### Screening crystals of space group R3m by effective electron mass

Question: which of these 9 crystals of space group R3m reaches an effective electron mass of 0.32 mₑ, within 0.01 mₑ? We answer it with AM05 in VASP, one candidate per run. Structure relaxation was a separate step. It used another method, PBEsol. For each candidate, the minimum direct gap is known from earlier work. Here are the values.

```
candidate   minimum direct gap (eV)
Ga3In2P5                        0.8
Zn5Te3S2                        0.4
TiSnPb2O6                       2.7
Ga4InAs2P3                      0.8
ScZnGaO4                        1.8
ScZnAlO4                        2.6
SiC                             3.0
Al2AsP                          2.2
ScZnInO4                        1.9
```

Which candidate comes next? For crystals of space group R3m, earlier results help. A larger minimum direct gap there mostly means a larger effective electron mass. The search begins with Ga4InAs2P3, which gives 0.07 mₑ. The result is too low, so we go to a larger minimum direct gap. The next candidate is ScZnGaO4 (minimum direct gap 1.8 eV). We get 0.26 mₑ. A straight line through the last two results reaches the target at a minimum direct gap of about 2.1 eV. The nearest remaining candidate is Al2AsP, with 2.2 eV. We get 0.32 mₑ. This value is close enough to 0.32 mₑ. We have found our crystal.